Finding the right minimum direct gap among crystals that contain zinc

The task is to find, among 8 crystals that contain zinc, one with a minimum direct gap of 2.048 eV, give or take 0.060 eV. Candidates are calculated one by one with HSE06@PBE in GPAW. The crystal structures had already been relaxed with rev-vdW-DF2 before these calculations were made.

The candidates and their known values of mean atomic mass are these:

```
candidate  structure  mean atomic mass (u)
ZnGeO2          C2/m                  42.5
ZnGeO2        P4/nmm                  42.5
Zn2SnTe3        P3m1                 105.4
Zn2PbTe3        P3m1                 120.1
ZnCdBr4         P2/m                  82.9
ZnSnTe2          R3m                 109.8
Zn2GeTe3        P3m1                  97.7
ZnPb2O3         P4mm                  88.0
```

Previous results for crystals that contain zinc suggest a useful rule: where the mean atomic mass is higher, the minimum direct gap is mostly smaller. The search makes use of this.

First up is ZnSnTe2: its minimum direct gap comes out at 0.673 eV. The last result is too low. Going to a lower mean atomic mass means ZnCdBr4, with 82.9 u, and its result is 4.070 eV. A linear estimate from the two latest results places the target at about 98.9 u in mean atomic mass. Zn2GeTe3, at 97.7 u, is the closest remaining candidate, giving 1.735 eV. From the last two results, the linear estimate is a mean atomic mass of about 95.7 u. ZnPb2O3 comes nearest among those not yet tried, with 88.0 u, and gives 2.546 eV. The search ends here without a match. Judging by the results so far and the rule that steered the search, the crystal we are after should have a mean atomic mass between 88.0 u and 97.7 u, yet none of the candidates still untried falls in that window. The nearest result came from Zn2GeTe3, at 1.735 eV.